## How the strain along [0001] under uniaxial stress sets the volume per atom of Cu4SnAs10 (R3m)

We look for the strain along [0001] under uniaxial stress that brings the volume per atom of Cu4SnAs10 (R3m) to 22.308 Å³, with a tolerance of 0.020 Å³. The calculations use PET-MAD-S 1.6 as implemented in UPET 0.3.1. Runs are only possible at the following settings: -1.5, -1, -0.5 and 0 %.

At 0 %, the starting point, the result is 22.672 Å³.

It is well established that stretching a crystal usually gives it more volume. With the current value too high, the sensible next choice is -1 %, and it yields 22.414 Å³.

A straight line through the last two runs reaches the target at about -1.41 %. The nearest available setting is -1.5 %, which gives 22.314 Å³.

This is close enough to the target of 22.308 Å³, within the tolerance, and the search ends after three runs.

For reference, every run described above is collected in the following table, in the order it was carried out.

```
strain (%)	volume per atom (Å³)
0	22.672
-1	22.414
-1.5	22.314
```